For ZnSiP2 (chalcopyrite), the shortest interatomic distance should come to 2.289 Å, within 0.001 Å, and the task is to find the biaxial strain in the plane normal to [001] that does this. Calculations are made with PBE in the unnamed code. Runs are possible only at the following settings: 0, +0.75, +1.5 and +3 %.

First run: at 0 %, the value is 2.272 Å. So far the result is too low. It is known that stretching a crystal usually moves its atoms apart. That points to +0.75 % as the next setting, and it gives 2.276 Å.

From the last two runs, a linear estimate gives +3.19 %. The closest setting available is +3 %, and it gives 2.288 Å. The result is within the tolerance, so no further runs are needed. The search took three runs in total.